The following question is considered: which of 12 crystals of four elements has a volume per atom of 13.989 Å³, within 0.600 Å³? The volume per atom is obtained with PBEsol in GPAW, one candidate after another.

Values of the mean atomic mass, known beforehand for every candidate, are collected in the following table.

| candidate | mean atomic mass (u) |
|---|---|
| Lu4Cu4Se7S (Imm2) | 96.18 |
| Ni6Cu2AuSn3 (P-3m1) | 86.03 |
| HfTi2VSi4 (Pmm2) | 54.69 |
| ReW2MoO12 (P4mm) | 52.61 |
| YAl3B2N6 (Cm) | 22.96 |
| MgAl4CdO8 (F-43m) | 26.62 |
| SiGe2Sn2Pb3 (Fmm2) | 129.05 |
| PtIrSiGe (Pm) | 122.00 |
| MnGaSe2I (P2/m) | 81.90 |
| W2Mo2BP (P2_1) | 100.23 |
| ZnAu2SiS4 (I-4) | 76.96 |
| Si4Ge4SnPb3 (Cm) | 95.26 |

In earlier results for crystals of four elements, the volume per atom mostly rises with the mean atomic mass, a higher mean atomic mass going with a larger volume per atom. This trend guides the selection.

The first candidate is YAl3B2N6, for which a volume per atom of 10.584 Å³ is obtained.

A crystal with a higher mean atomic mass is needed because the last value is too low. The choice falls on MgAl4CdO8 (mean atomic mass 26.62 u), which gives 10.112 Å³.

The calculation for MgAl4CdO8 leads away from the target, contrary to the rule of thumb. Other factors besides the mean atomic mass must be involved, and the search is resumed. To raise the result, a crystal with a higher mean atomic mass is required, and ReW2MoO12, with 52.61 u, is selected. It gives 13.686 Å³.

Since this value lies within the tolerance, the crystal is identified as the one that was sought, three runs having been made in all.